### Screening crystals of space group P6_3/mmc that contain oxygen for a wanted maximum zone-centre phonon frequency without LO shift

For a set of 10 crystals of space group P6_3/mmc that contain oxygen, the task is to find one with a maximum zone-centre phonon frequency without LO shift of 829.5 cm⁻¹, within 4.0 cm⁻¹. Candidates are calculated one by one with PBE in VASP. Each candidate's mean atomic mass is known in advance and is given in the following table.

```
candidate	mean atomic mass (u)
LaAgO2	69.69
GaBiO3	65.34
YAlO3	32.78
YGaO3	41.33
AlAuO2	63.99
Zn2In2O5	48.93
AlAgO2	41.71
LiNbO2	32.96
GaAgO2	52.40
SrMnO3	38.11
```

The next candidate was chosen using a trend from earlier results for crystals of space group P6_3/mmc that contain oxygen: a higher mean atomic mass mostly goes with a lower maximum zone-centre phonon frequency without LO shift.

The first candidate is GaAgO2, and its maximum zone-centre phonon frequency without LO shift comes out as 651.5 cm⁻¹.

Too low, so a crystal with a lower mean atomic mass is tried: LiNbO2, at 32.96 u, which gives 686.0 cm⁻¹.

The value lies below the target. The next candidate, YAlO3, has a lower mean atomic mass of 32.78 u and gives 827.7 cm⁻¹.

This is within the tolerance, and the search ended after three runs with this crystal.